The search covers 11 crystals that contain indium, with a target minimum direct gap of 0.33 eV and a tolerance of 0.06 eV. The minimum direct gap of one candidate at a time is calculated with PBE in VASP 6.6.1.

Values of formation energy for all candidates are available from previous calculations:

```
candidate	formation energy (eV/atom)
YGa2InN4 (Cm)	-0.295
Al4GaIn2As7 (Imm2)	-0.384
ScInO3 (P2/m)	-2.397
Al2In2Sb3P (Pmm2)	-0.169
AlGa3In2P6 (Cm)	-0.376
AlGaIn2S6 (P-6m2)	-0.588
YSc3In3N7 (I4mm)	-0.893
MgIn4CdSe8 (F-43m)	-0.625
GaIn4P5 (R3m)	-0.249
Sc2GaInN4 (I-4m2)	-0.797
Sc3Al3In2N8 (Pm)	-1.055
```

In earlier results for crystals that contain indium, the minimum direct gap is mostly smaller when the formation energy is higher. This relation is used to select the next candidate.

The first candidate is Sc2GaInN4, with a calculated minimum direct gap of 1.63 eV. This is above the target, so the next candidate has a higher formation energy: Al2In2Sb3P, with a formation energy of -0.169 eV/atom. It gives 0.16 eV. A linear estimate based on the last two results points to a formation energy of about -0.242 eV/atom, and GaIn4P5, the nearest remaining candidate at -0.249 eV/atom, yields 0.37 eV. The search ends here, since this crystal meets the target within the tolerance.